Which of 8 films that contain tin has a work function of 4.60 eV, to within 0.02 eV? To answer this, the work function is calculated for individual candidates in turn, using LDA in Quantum ESPRESSO. The candidates and their mean nearest-neighbour distance, as obtained in earlier calculations, are listed in the table below.

```
candidate            crystal structure                     film  mean nearest-neighbour distance (Å)
Cu3Pt3Si2Sn4(10-10)                  –  11 Å, Si at the surface                               2.5252
Sn2AsI(11-20)                     R-3m                    6.4 Å                               2.8782
Cu3Pt3Ge2Sn4(10-10)                  –  11 Å, Ge at the surface                               2.5652
RhSn(001)                        P2_13                   10.2 Å                               2.6212
Cu3Pt3Sn4Pb2(10-10)                  –  11 Å, Pb at the surface                               2.6208
YSn3(111)                   Cu3Au type                    5.3 Å                               3.1760
SnPb4Se5(100)                   I4/mmm                    6.4 Å                               2.8272
CuSn(10-10)                  NiAs type                    3.5 Å                               2.5042
```

For films that contain tin, earlier results indicate that the work function is mostly smaller where the mean nearest-neighbour distance is larger. This trend is used to select the next candidate. For Cu3Pt3Ge2Sn4(10-10), the first candidate, the calculated work function is 4.82 eV. The result lies above the target, so SnPb4Se5(100) is taken next because of its larger mean nearest-neighbour distance of 2.8272 Å. It gives 4.33 eV. The linear estimate based on the last two results corresponds to a mean nearest-neighbour distance of approximately 2.6828 Å. The next candidate is therefore RhSn(001), with 2.6212 Å, which gives 4.67 eV. Outcome: the target of 4.60 eV was not reached. Taken together with the guiding rule, the results so far place the wanted mean nearest-neighbour distance between 2.6212 Å and 2.8272 Å. No candidate not yet tried has a value in that interval, and the search has accordingly been stopped. The closest value obtained was 4.67 eV, for RhSn(001).